## Screening of crystals of four elements by band gap

Which of 15 crystals of four elements has a band gap of 3.033 eV, within 0.200 eV? The band gap is calculated for one candidate at a time, with HSE06 in VASP 6.6.1. Relaxation of the structures preceded these runs and used PBE. Each candidate's mean atomic mass is known in advance:

<table>
<tr><th>candidate</th><th>mean atomic mass (u)</th></tr>
<tr><td>Sr2ZrHfO6 (C2/m)</td><td>54.09</td></tr>
<tr><td>RbNaMg2F6 (P4/mmm)</td><td>27.11</td></tr>
<tr><td>MnHgPb2O4 (P4/mmm)</td><td>91.74</td></tr>
<tr><td>CsRbSnI6 (F-43m)</td><td>122.05</td></tr>
<tr><td>ScPb2AsO6 (Fm-3m)</td><td>63.03</td></tr>
<tr><td>GaInAsN (Pmm2)</td><td>68.37</td></tr>
<tr><td>Sr2TiSnO6 (Fm-3m)</td><td>43.78</td></tr>
<tr><td>ScGa2BN4 (Pm)</td><td>31.41</td></tr>
<tr><td>ZrHf2TiO8 (Cmm2)</td><td>52.01</td></tr>
<tr><td>MgPb2SeS2 (Imm2)</td><td>96.97</td></tr>
<tr><td>Ge2SnTeS2 (P3m1)</td><td>75.95</td></tr>
<tr><td>Ti2SnPbO6 (R-3)</td><td>51.76</td></tr>
<tr><td>TiSnP2N6 (Imm2)</td><td>31.26</td></tr>
<tr><td>Al4B4Sb5As3 (P3m1)</td><td>61.55</td></tr>
<tr><td>Ba2SrTi3O9 (Pmm2)</td><td>43.32</td></tr>
</table>

Earlier results for crystals of four elements show a trend. Those with a higher mean atomic mass mostly have a smaller band gap. This guides the choice of the next candidate.

1. Starting candidate: Ge2SnTeS2, with 0.684 eV.
2. That is too low. Next comes a crystal with a lower mean atomic mass: Ti2SnPbO6, at 51.76 u. It gives 3.067 eV.

The target was 3.033 eV. This crystal meets it. No further candidates are needed.